**Finding the share of Al replaced by Ga that gives ZrAl3 (I4/mmm) a target lattice parameter a**

At which share of Al replaced by Ga does the lattice parameter a of ZrAl3 (I4/mmm) come to 4.0073 Å, within 0.0006 Å? Calculations with PET-MAD-S 1.6 in UPET 0.3.1 answer this. At present, the runs are limited to 0, 4.17, 8.33 and 16.67 %.

Starting at 16.67 % gives a value of 4.0013 Å. With the first run at an extreme setting and a result below the target, there is no room to go further out. The search continues with 8.33 % and obtains 4.0071 Å. This is within the tolerance, so the search ends here.